**Finding a crystal with a given shear modulus among crystals of space group P2/m that contain tin**

We look for a crystal with a shear modulus of 33.69 GPa, within 1.00 GPa, among 13 crystals of space group P2/m that contain tin. Each candidate is calculated separately with PET-OMat-S, using UPET.

For each candidate, the mean nearest-neighbour distance has been computed before. The following table lists these values.

| candidate | mean nearest-neighbour distance (Å) |
|---|---|
| CsRbCdSnI6 | 3.23 |
| CoNiCuAgSn4 | 2.59 |
| Sn4Te2SeS | 3.03 |
| InCuAu2Sn4 | 2.74 |
| Co2NiAuSn4 | 2.59 |
| Cu3PtSn4 | 2.65 |
| CoNiAu2Sn4 | 2.64 |
| Sn6TeSe2S3 | 2.97 |
| CdGeSn4Se3S3 | 2.86 |
| Co3AuSn4 | 2.58 |
| Co2CuAgSn4 | 2.60 |
| Ni4Hg3Sn3 | 2.64 |
| CoAu3Sn4 | 2.68 |

Earlier results for crystals of space group P2/m that contain tin show that those with a larger mean nearest-neighbour distance mostly have a lower shear modulus. This trend guides the choice of the next candidate. Starting with Co3AuSn4, we obtain 38.09 GPa. To bring the value down toward the target, we move to a larger mean nearest-neighbour distance with CoAu3Sn4, whose mean nearest-neighbour distance is 2.68 Å. Its result is 22.21 GPa. A straight line through the last two results puts the target at a mean nearest-neighbour distance of about 2.61 Å. Of the crystals left, Co2CuAgSn4 comes nearest (2.60 Å), and it gives 33.09 GPa. This is the crystal the search was looking for, so no further candidates need to be checked.